The question: at which pressure does the lattice parameter c of Sc2SeO2 (I4/mmm) reach 11.29 Å, within 0.05 Å? We answer it with PET-OMat-S calculations in UPET 0.3.1. Runs are possible only at 0, 5, 10 and 15 GPa.

First run: 0 GPa. Result: 11.42 Å. So far the value is too high. Physics helps here: pressure usually shortens the lattice parameters. The next run therefore uses 10 GPa and gives 10.96 Å.

The last two runs define a straight line. It meets the target at roughly 2.8 GPa. At 5 GPa, the nearest setting, we get 11.17 Å. We stop here with no setting found. The results for 0 GPa and 5 GPa lie on either side of 11.29 Å, and no setting lies between them. Both miss the tolerance. The closest result is 11.17 Å, from 5 GPa. The target would be reached at about 2.6 GPa on a straight line.